The aim is to find the pressure at which SeS2 (C2) has a mean nearest-neighbour distance of 2.138 Å, within 0.001 Å. Each run is a PBE+D3(BJ) calculation in VASP 6.6.1. The search is limited to the settings 0, 1, 2 and 4 GPa, since runs are possible there and nowhere else.

A first run at 1 GPa gives 2.142 Å. The value lies above the target. Since the direction is not yet known, a second run follows at 2 GPa. It gives 2.146 Å. A straight line through the last two runs reaches the target at about 0.0 GPa. The nearest available setting is 0 GPa, which gives 2.138 Å. With 2.138 Å at 0 GPa, the target of 2.138 Å is met. In total, three runs were made.